# Locating a prescribed minimum direct gap within crystals of three elements

This search runs through 14 crystals of three elements one at a time, calculating the minimum direct gap with evGW0@r2SCAN in VASP, until one gives 5.919 eV within 0.200 eV. The crystal structures were relaxed beforehand with r2SCAN. Known beforehand for all candidates is the mean atomic mass, given here:

<table>
<tr><th>candidate</th><th>structure</th><th>mean atomic mass (u)</th></tr>
<tr><td>AsNO</td><td>Cc</td><td>35</td></tr>
<tr><td>BeCd2Se3</td><td>P3m1</td><td>78</td></tr>
<tr><td>MgTiO3</td><td>R3c</td><td>24</td></tr>
<tr><td>LiTaO3</td><td>R3c</td><td>47</td></tr>
<tr><td>CaTiO3</td><td>R3c</td><td>27</td></tr>
<tr><td>PbZrO3</td><td>cubic perovskite</td><td>69</td></tr>
<tr><td>LiInSe2</td><td>I-42d</td><td>70</td></tr>
<tr><td>IrSbS</td><td>P2_13</td><td>115</td></tr>
<tr><td>Ga2AsP</td><td>Cm</td><td>61</td></tr>
<tr><td>Y3NbO7</td><td>Cmcm</td><td>43</td></tr>
<tr><td>TiRuTe</td><td>half-Heusler</td><td>92</td></tr>
<tr><td>Li2ZrF6</td><td>P-31m</td><td>24</td></tr>
<tr><td>SrTiO3</td><td>R3c</td><td>37</td></tr>
<tr><td>Ca2MgSe3</td><td>P-3m1</td><td>57</td></tr>
</table>

The choice of the next candidate follows a trend from earlier results for crystals of three elements: where the mean atomic mass is higher, the minimum direct gap is mostly smaller. For Y3NbO7, the first candidate, the minimum direct gap is 5.041 eV. Too low. A crystal with a lower mean atomic mass is chosen, AsNO (35 u), and gives 5.836 eV. With this result inside the tolerance, the crystal is identified and the search is complete after two runs.